**The minimum direct gap of Zn2GeSnO6 (R3) as a function of biaxial strain in the (0001) plane**

The aim is to determine at which biaxial strain in the (0001) plane the minimum direct gap of Zn2GeSnO6 (R3) reaches 3.69 eV, within 0.03 eV. This is addressed with calculations at the HSE06@PBE level in GPAW. Structural relaxation had been performed separately, with PBE, before the values reported here were computed. Calculations are available only at -2, -1, 0, +1 and +2 %.

The first run, at +1 %, gives 3.39 eV. The value is lower than the target. To establish which way to proceed, a second calculation is performed at 0 %, which yields 3.51 eV. The result approached the target without reaching it, so the search continues in the same direction. At -2 % the value is 3.71 eV. The value is thus close enough to the target of 3.69 eV, and the search concludes.